The aim is to find, among 11 crystals of space group R-3m, a crystal whose volume per atom equals 8.96 Å³ to within 0.90 Å³. Candidates are evaluated successively by PBE calculations with VASP. The candidates and their known mean atomic mass are listed as follows.

```json
[
  {"candidate": "Ga3S2", "mean atomic mass (u)": 55},
  {"candidate": "LaTlCl4", "mean atomic mass (u)": 81},
  {"candidate": "Sn3Cl2", "mean atomic mass (u)": 85},
  {"candidate": "CoC", "mean atomic mass (u)": 35},
  {"candidate": "NbN2", "mean atomic mass (u)": 40},
  {"candidate": "Be3As2", "mean atomic mass (u)": 35},
  {"candidate": "Tl2Ru", "mean atomic mass (u)": 170},
  {"candidate": "TiTe", "mean atomic mass (u)": 88},
  {"candidate": "V3F", "mean atomic mass (u)": 43},
  {"candidate": "AlH", "mean atomic mass (u)": 14},
  {"candidate": "Si3S2", "mean atomic mass (u)": 30}
]
```

Within crystals of space group R-3m, a higher mean atomic mass has mostly been found together with a larger volume per atom in previous results, and this observation informs which candidate is examined next.

Calculation of the volume per atom of Tl2Ru, the first candidate, gives 22.53 Å³. The value lies above the target. The next candidate, TiTe, has a lower mean atomic mass of 88 u and gives 27.52 Å³. The result for TiTe moved away from the target, contrary to the rule of thumb, indicating that the mean atomic mass is not the only factor. The search continues. With the result too high, AlH is selected for its lower mean atomic mass (14 u). Its calculated value is 9.48 Å³. This identifies the crystal sought, and no further candidates need to be examined.